**How the pressure was adjusted to set the elastic constant C12 of BaO (rock salt)**

In this example we wanted to know at which pressure the elastic constant C12 of BaO (rock salt) reached 54.8 GPa, within 0.6 GPa. We answered this with LDA calculations in Quantum ESPRESSO. We could only run calculations at 0, 1.5, 3 and 6 GPa, so we limited the search to these settings.

Our first run was at 0 GPa. It gave 51.4 GPa. We had started at one end of the range, and the result there was already too low. Because no setting lay further out on that side, the search could only continue in the other direction. The next run used 3 GPa and returned 57.8 GPa. We drew a straight line through the last two results. It crossed the target at about 1.6 GPa, so we ran the nearest available setting, 1.5 GPa, and got 54.6 GPa. This was within the tolerance, so the search stopped here.